**Band gap across crystals of three elements: finding a suitable candidate**

We look among 12 crystals of three elements for one with a band gap of 1.65 eV, to within 0.30 eV. Each candidate is calculated separately with r2SCAN0 in VASP. Structural relaxation was done separately, with r2SCAN, ahead of the calculations reported here. For each candidate the mean atomic mass is known in advance. The values are as follows.

```
candidate                 mean atomic mass (u)
MgZn2O3 (P3m1)                            33.8
CdSnP2 (P-4m2)                            73.3
Y2Ti2O7 (C2/m)                            35.0
ScAl3O6 (R-3)                             22.2
MgMn2O4 (I4_1/a)                          28.3
BaSbH (R3m)                               86.7
ScInN2 (P4/mmm)                           46.9
TaVO5 (P2/m)                              44.6
Ga3As2N (Cmc2_1)                          62.2
Sc2AlN3 (C2/m)                            26.5
LaNbO4 (I4_1/a)                           49.3
KMgF3 (cubic perovskite)                  24.1
```

We rely on a trend seen earlier for crystals of three elements: where the mean atomic mass is higher, the band gap is mostly smaller. This helps decide which candidate comes next.

Starting with MgMn2O4, we obtain 3.64 eV.

Since the value is too high, the next choice is TaVO5, whose mean atomic mass of 44.6 u is higher. It yields 2.55 eV.

The last two results, joined by a straight line, indicate a mean atomic mass of about 58.1 u. The next candidate is therefore Ga3As2N, whose mean atomic mass of 62.2 u is closest, and the calculation gives 2.46 eV.

That is above the target, so the next candidate should have a higher mean atomic mass: CdSnP2, whose mean atomic mass is 73.3 u. It gives 1.52 eV.

This is close enough to the target, and the search among the candidates ends here after four runs.